Finding a set maximum zone-centre phonon frequency without LO shift among crystals that contain niobium

This search covers 10 crystals that contain niobium. The target maximum zone-centre phonon frequency without LO shift is 299 cm⁻¹, within 20 cm⁻¹. Candidates are calculated one after the other with PET-MAD-S 1.6 in UPET. Earlier calculations give the volume per atom of each candidate. The table lists them.

| candidate | volume per atom (Å³) |
|---|---|
| Nb4AsP3 (C2) | 16.382 |
| NbRu2Mo (P4/mmm) | 15.197 |
| Hf2NbMoN4 (P-6m2) | 10.834 |
| TiNbN2 (C2/m) | 10.148 |
| Zr2NbCN2 (Immm) | 11.975 |
| Nb2RuMo (P4/mmm) | 16.339 |
| Y2ScNb (Pmm2) | 25.978 |
| Ti2NbCN2 (Imm2) | 10.243 |
| Ta2Nb2CN3 (P3m1) | 11.065 |
| Nb4WSi5 (R-3m) | 16.586 |

Earlier results for crystals that contain niobium show a trend. Those with a larger volume per atom mostly have a lower maximum zone-centre phonon frequency without LO shift. This guides the choice of candidates.

The first candidate, Ti2NbCN2, gives 623 cm⁻¹.

This is too high. The next choice is Nb4WSi5, whose volume per atom is larger, at 16.586 Å³. It gives 382 cm⁻¹.

Above the target. Next candidate: Y2ScNb, with a larger volume per atom of 25.978 Å³. Result: 205 cm⁻¹.

Result: no match found. The target was 299 cm⁻¹. The search rule and the completed runs place the expected volume per atom between 16.586 Å³ and 25.978 Å³. None of the remaining candidates falls in that interval. Closest value: 382 cm⁻¹, for Nb4WSi5.